Calculations with GFN1-xTB, run in tblite, were used to find the strain along [100] under uniaxial stress that brings the transverse strain of Ga2InAsP2 (Imm2) to 0.331 %, allowing a deviation of 0.070 %. Calculations for this entry are available only at -2.4, -1.2, +1.2 and +2.4 %.

The opening run is made at -2.4 % and comes out at 0.649 %.

The value so far is too high, and since a crystal that is stretched in one direction usually shrinks across it, the next setting to try is -1.2 %, which gives 0.325 %. The result lies within the allowed deviation from the target, so the search ends after two runs.